At which biaxial strain in the (001) plane does the in-plane stress of GaAlAs2 (P-4m2) come to 0.86 GPa, within a tolerance of 0.20 GPa? To answer this, a series of PBEsol calculations was run in VASP 6.6.1. Calculations are available only at -1.6, -0.8, +0.8 and +1.6 %, so the answer can be given only in terms of these settings.

At -0.8 %, the initial run produces -0.91 GPa. The present value is too low. Given that more stretching needs more tensile stress, the appropriate step is towards +1.6 %, and the run at that setting returned 1.68 GPa.

The last two runs, joined by a straight line, suggest that the target lies at about +0.84 %. The next run therefore uses +0.8 %, the nearest setting available, and gives 0.87 GPa. The result is thus within the tolerance, which concludes the search after three runs.